For HgSe (zinc blende), the pressure is varied until the lattice parameter a reaches 5.9617 Å within 0.0100 Å. All runs use AM05 in Quantum ESPRESSO. Runs are available only at the following settings: 0, 2, 4, 6 and 8 GPa.

A first calculation at 0 GPa gives 6.1513 Å.

It is known that pressure usually shortens the lattice parameters. As the value so far is too high, 2 GPa is the appropriate next setting. It yields 6.0749 Å.

The result moved toward the target but fell short, so the next run is at 4 GPa, further on. It gives 6.0112 Å.

Drawing a straight line through the last two results puts the target near 5.6 GPa. The next run uses 6 GPa and gives 5.9562 Å.

This is within the tolerance of the target, and the search ends after four runs.